The ionisation energy of films that contain tellurium: locating a chosen value

Here 16 films that contain tellurium are searched for an ionisation energy of 5.65 eV, within 0.07 eV, with one candidate at a time calculated by PBEsol in GPAW. The table below summarises the band gap of the candidates, known from earlier calculations.

```
candidate          crystal structure                     film  band gap (eV)
CdTe(10-10)                 wurtzite                   15.8 Å            1.1
CdSiTeC(11-20)                  P3m1                    3.9 Å            1.4
Hg5Te3Se2(110)                     –  12 Å, Se at the surface            0.3
Cs2TeCl6(111)                  Fm-3m                   18.1 Å            2.6
Zn3Te2Se(11-20)                 P3m1                    8.4 Å            1.7
GaInTeS(100)                  Pmn2_1                    8.2 Å            0.5
Li2Ga2TeS3(11-20)                  –   8 Å, Te at the surface            1.6
AgInTe2(11-20)                  P3m1                    6.8 Å            0.8
RbTlTe(010)                     Pnma                    7.7 Å            1.1
KAg2SbTe4(100)                 I-42m                    7.3 Å            0.4
Cd2TeSe(100)                  P4/nmm                    8.3 Å            0.9
MgCdTe2(11-20)                  P3m1                    4.6 Å            2.6
Mg5Zn5Te6Se4(110)                  –  11 Å, Se at the surface            1.7
YCuTe2(11-20)                   P3m1                    8.6 Å            1.1
GeSnTeSe(110)                   P4mm                    8.9 Å            0.4
InTe(010)                       C2/m                    8.9 Å            0.5
```

The choice is guided by earlier results for films that contain tellurium: in these, a larger band gap mostly comes with a higher ionisation energy.

First comes GaInTeS(100), with an ionisation energy of 5.42 eV. Too low a result calls for a larger band gap, and AgInTe2(11-20), with 0.8 eV, gives 5.14 eV. Here the rule of thumb fails: AgInTe2(11-20) moved the result away from the target, and the band gap is clearly not all that counts. The search proceeds. Next, because the value is too low, comes Li2Ga2TeS3(11-20), whose band gap of 1.6 eV is larger. Its result is 5.62 eV. Since this is within the tolerance of the target value, this crystal is the one that was looked for, found after three runs.